For Zr2SiGeO8 (I-4), the task is to find the biaxial strain in the (001) plane at which the band gap comes to 4.085 eV, give or take 0.010 eV. The runs were done with PBEsol in VASP 6.6.1. Since the calculations can only be done at -3, -2, -1 and 0 %, the question really comes down to which of these settings gets closest.

Starting at −1 %, the value is 4.165 eV.

Too high so far. To see which way the value moves, a second run was made at 0 %, with the result 4.080 eV. That is close enough to 4.085 eV, so no further runs were needed.